## Strain along [111] under uniaxial stress and the maximum zone-centre phonon frequency without LO shift of InN (zinc blende)

The aim of this series of runs is to find the strain along [111] under uniaxial stress at which the maximum zone-centre phonon frequency without LO shift of InN (zinc blende) reaches 436.6 cm⁻¹, within 0.8 cm⁻¹. Each run is a PBE calculation in GPAW 26.7.0. Runs can be carried out at -2, -1, 0, +1 and +2 % and at no other settings.

Starting at +2 %, the value obtained is 431.1 cm⁻¹.

The search began at one end of the settings, where the result turned out too low. Only one direction was left open after that, and the following run, at 0 %, gave 436.2 cm⁻¹. The result falls within the tolerance around the target 436.6 cm⁻¹, which ended the search after two runs.